## Adjusting the share of Sb replaced by As to obtain a target volume per atom for Al4BSb5 (Imm2)

We searched for the share of Sb replaced by As that brought the volume per atom of Al4BSb5 (Imm2) to 23.41 Å³, within 0.30 Å³, using SevenNet-0 calculations performed with SevenNet. The grid of settings comprised 0, 40, 60, 80 and 100 % only.

Starting at 40 %, we obtained 24.53 Å³. As the first result lay above the target and its dependence on the setting was not yet known, the next run was made at 80 %. This gave 22.27 Å³.

From the last two points, a linear estimate put the target at roughly 60 %. The closest setting, 60 %, was used next and gave 23.34 Å³. This was within the tolerance, and the search ended.